We want the strain normal to the plane of MnAlFe2 (Heusler) to come to -1.226 %, within 0.100 %, and ask which biaxial strain in the (11-20) plane achieves this. The answer comes from LDA calculations in VASP. The choice is restricted to -2, -1, +1 and +2 %, since these are the only settings at which a run can be made.

The first run, at -1 %, gives 0.607 %.

So far the value is too high. Physics gives a clear hint here: a crystal that is stretched in a plane usually gets thinner across it. Following that hint, we move to +1 % and obtain -0.599 %.

A straight line through the last two runs reaches the target at about +2.0 %. The nearest setting available is +2 %, which gives -1.198 %.

The search is finished, since this value is close enough to -1.226 %. It took three runs.